Search for a band gap target among films that contain aluminium

Problem: which of 10 films that contain aluminium has a band gap of 0.87 eV within 0.07 eV? The band gap is calculated one candidate at a time with PBEsol in VASP 6.6.1. Values of mean nearest-neighbour distance for the candidates, from earlier calculations:

| candidate | crystal structure | film | mean nearest-neighbour distance (Å) |
|---|---|---|---|
| Sc3AlN4(010) | C2/m | 4.6 Å | 2.01 |
| AlGa2In2P5(11-20) | R3m | 4.0 Å | 2.33 |
| Al2In3Ni5(10-10) | – | 8 Å, Al at the surface | 2.51 |
| Al2Pd(311) | antifluorite | 8.9 Å | 2.49 |
| Sc3Al2N5(100) | C2/m | 17.6 Å | 2.05 |
| Al2NiCuPt(11-20) | P3m1 | 8.1 Å | 2.43 |
| Al3Cu2Ag(100) | C2 | 9.1 Å | 2.60 |
| AlGa2As2P(11-20) | P3m1 | 4.0 Å | 2.35 |
| AlNi(10-10) | R-3m | 5.5 Å | 2.39 |
| Al4SbAs2P(010) | Cm | 10.2 Å | 2.42 |

In earlier results for films that contain aluminium, the band gap mostly falls as the mean nearest-neighbour distance rises: a larger mean nearest-neighbour distance goes with a smaller band gap. The candidates are chosen accordingly.

The first candidate is AlNi(10-10), with a band gap of 0.00 eV.

The result falls short of the target. The next candidate has a smaller mean nearest-neighbour distance: Sc3Al2N5(100) (2.05 Å), giving 0.84 eV.

The tolerance is met, and this crystal is the one looked for. The search took two runs.